## Reaching a chosen maximum zone-centre phonon frequency without LO shift in MoN (P6_3/mmc) by adjusting biaxial strain in the (0001) plane

Our aim is to tune the biaxial strain in the (0001) plane until the maximum zone-centre phonon frequency without LO shift of MoN (P6_3/mmc) equals 635.95 cm⁻¹ within 2.00 cm⁻¹, with every step computed using PBEsol in the unnamed plane-wave code. A run is possible at each of -2.4, -1.6, -0.8 and 0 %, and these are the only settings we can use.

We begin at 0 %, where the calculation yields 611.99 cm⁻¹. With the first setting at the end of the range giving a value that is too low, there is only one direction left in which to look. The search therefore continues with -1.6 %, which yields 636.39 cm⁻¹. That is within the tolerance around the target of 635.95 cm⁻¹, which brings the search to an end.